# Selecting from crystals that contain magnesium by effective electron mass

This search looks for a crystal with an effective electron mass of 0.36 mₑ, within 0.01 mₑ, among 9 crystals that contain magnesium. The effective electron mass is calculated with r2SCAN in GPAW 26.7.0, one candidate at a time. Structure relaxation was done in a separate step with PBEsol.

Earlier calculations give the band gap for every candidate. They are listed below.

| candidate | structure | band gap (eV) |
|---|---|---|
| MgCd2Te3 | P3m1 | 1.66 |
| MgZnSe2 | P3m1 | 2.27 |
| MgZnSn2O6 | R3 | 2.67 |
| MgCd3Se2S2 | Cm | 1.55 |
| MgS | P6_3mc | 4.18 |
| MgO | wurtzite | 4.19 |
| MgZn2TeS2 | P3m1 | 1.01 |
| MgZnGeSnO6 | R3 | 3.06 |
| Mg3Zn2CdS6 | P3m1 | 2.56 |

In earlier results for crystals that contain magnesium, the band gap and the effective electron mass mostly rise together. Candidates with a larger band gap are therefore expected to have a larger effective electron mass. This guides the choice.

The search begins with MgCd3Se2S2, which gives an effective electron mass of 0.16 mₑ. The value falls short of the target. A crystal with a larger band gap is chosen next: MgS, at 4.18 eV. It gives 0.28 mₑ. Since the value is too low, the next crystal needs a larger band gap. MgO has a band gap of 4.19 eV. Its calculated value is 0.37 mₑ. With 0.37 mₑ, MgO meets the target. In total, three runs were made.